**Screening crystals that contain titanium for a target density of states near the Fermi level**

We searched among 15 crystals that contain titanium for one with a density of states near the Fermi level of 0.298 states/eV per atom, within 0.030 states/eV per atom, calculating the density of states near the Fermi level with WC in SIESTA for one candidate at a time.

The following table gives, for each candidate, the volume per atom known from earlier calculations.

| candidate | structure | volume per atom (Å³) |
|---|---|---|
| Sr2TiTaO6 | P4/mmm | 12.510 |
| ZrHf2TiN4 | I-4m2 | 11.146 |
| Ti2AlC | R-3m | 13.825 |
| TiRh | CsCl type | 14.656 |
| Na2TiCrO6 | P4/mmm | 10.602 |
| LiTi | P4/nmm | 17.847 |
| Ti2Ta3C5 | C2/m | 10.655 |
| ZrTi2MoSi4 | Pmmm | 15.181 |
| TiMoN | Imma | 11.886 |
| TiReB | Fmmm | 11.593 |
| Ti3AlGe | Pm-3m | 20.039 |
| Ti2NiMo | P4/mmm | 14.348 |
| Na2TiMoO6 | P4/mmm | 11.480 |
| ZrTi3N4 | C2/m | 10.074 |
| NaTi2O4 | Imm2 | 11.976 |

Since earlier results for crystals that contain titanium show that a higher density of states near the Fermi level is mostly found where the volume per atom is larger, the search was directed accordingly. The initial calculation, for Na2TiCrO6, gives 0.244 states/eV per atom. This is below the target, so we turned to a crystal with a larger volume per atom, namely ZrHf2TiN4 (11.146 Å³), which gives 0.348 states/eV per atom. This is above the target, so we turned to a crystal with a smaller volume per atom, namely Ti2Ta3C5 (10.655 Å³), which gives 0.302 states/eV per atom. This crystal is therefore the one sought, and the search ended after three runs.